At what biaxial strain in the (110) plane does the density of SnO2 (P4_2/mnm) reach 6.709 g/cm³, within 0.020 g/cm³? Calculations with PBEsol in VASP 6.6.1 were used to find out. Bear in mind that we can only look at -1.2, 0, +1.2 and +2.4 %, since those are the settings for which runs can be done here.

Starting from 0 %, the first result is 6.830 g/cm³. The value so far is too high. Since stretching a crystal usually lowers its density, the next setting to try is +1.2 %, which gives 6.699 g/cm³. This is within the tolerance of the target, so the search stops here after two runs.